Locating a crystal of specified ionisation energy among films that contain silicon

The 10 films that contain silicon considered here are calculated one at a time with HSE06@PBE in GPAW 26.7.0, until one gives an ionisation energy of 9.55 eV within 0.20 eV. The crystal structures had previously been relaxed with r2SCAN.

The following table gives, for each candidate, the band gap as found in earlier calculations.

```
candidate	crystal structure	film	band gap (eV)
Ge2SiN4(010)	P2_1/m	7.6 Å	2.26
ZnSiP2(110)	I-42d	9.5 Å	1.70
ZnSiN2(100)	Pna2_1	5.2 Å	3.57
SiGe4(100)	C2/m	17.2 Å, H-capped	1.29
Rb2SiF6(110)	Fm-3m	6.1 Å	8.64
SiO2(100)	I4_1/amd	3.5 Å	7.02
SiGeO4(010)	Cmmm	9.2 Å	4.05
Y2Si2O7(010)	P2_1/c	16.2 Å	5.90
HfSiO4(010)	Cmmm	6.6 Å	4.07
HfSiC2(11-20)	P3m1	6.7 Å	1.93
```

Among films that contain silicon, a larger band gap has mostly gone with a higher ionisation energy in earlier results, and the choice is guided by this.

Starting with Y2Si2O7(010), one obtains 7.74 eV.

The value lies below the target, so Rb2SiF6(110), whose band gap of 8.64 eV is larger, is calculated next, giving 9.81 eV.

The value lies above the target, so SiO2(100), whose band gap of 7.02 eV is smaller, is calculated next, giving 9.44 eV.

This crystal meets the target within the tolerance and is the one sought, found after three runs.